Finding the biaxial strain in the (0001) plane that gives LiPt2Sn (P6_3/mmc) a chosen mean nearest-neighbour distance

Using PBE in VASP, we look for the biaxial strain in the (0001) plane that brings the mean nearest-neighbour distance of LiPt2Sn (P6_3/mmc) to 2.6960 Å, within 0.0050 Å. Calculations are available at -0.75, 0, +0.75 and +1.5 % and at no other settings.

At 0 %, the first run gives a value of 2.7063 Å.

This is too high, and a single run does not show which way to go. So a second run is made at +0.75 %. It gives 2.7056 Å.

Since the last step fell short of the target, we go on to +1.5 %. The result is 2.6798 Å.

Here the search stops without success. The results for the neighbouring settings +0.75 % and +1.5 % fall on opposite sides of 2.6960 Å, and both miss the tolerance. The closer one is +0.75 %, at 2.7056 Å. A straight-line estimate between them gives about +1.03 %.

All runs described so far are summarised below, in the order in which they were performed.

```
strain (%)	mean nearest-neighbour distance (Å)
0	2.7063
0.75	2.7056
1.5	2.6798
```